Choice of a crystal with a prescribed effective hole mass from crystals that contain silicon

This section looks among 9 crystals that contain silicon for one whose effective hole mass lies within 0.060 mₑ of 2.899 mₑ. Each candidate was calculated in turn with RPBE in VASP. I took the structures from an earlier relaxation with PBE.

The table below lists the band gap of each candidate, taken from earlier calculations.

| candidate | band gap (eV) |
|---|---|
| Si4PbC5 (R3m) | 0.448 |
| SiPb2O4 (I4/mmm) | 1.405 |
| Li2Be2SiS (P4mm) | 0.583 |
| ZrHfSiGeO8 (I-4m2) | 4.662 |
| SiGe5N8 (R-3m) | 2.111 |
| ZnSiS3 (R3c) | 0.428 |
| ZrHf2Si4SnO16 (Immm) | 2.171 |
| Cd4SiGeSn2O12 (R-3) | 0.955 |
| Mg4Ti2SiGeO12 (R3) | 3.273 |

Among crystals that contain silicon, a larger band gap has mostly gone with a larger effective hole mass in earlier results. This guided the choice of candidates.

A first calculation for SiGe5N8 gave 0.785 mₑ. This is too low, so I turned to a crystal with a larger band gap: ZrHfSiGeO8, whose band gap is 4.662 eV. It gave 2.916 mₑ. With this result inside the tolerance, this crystal is the one sought, found after two runs.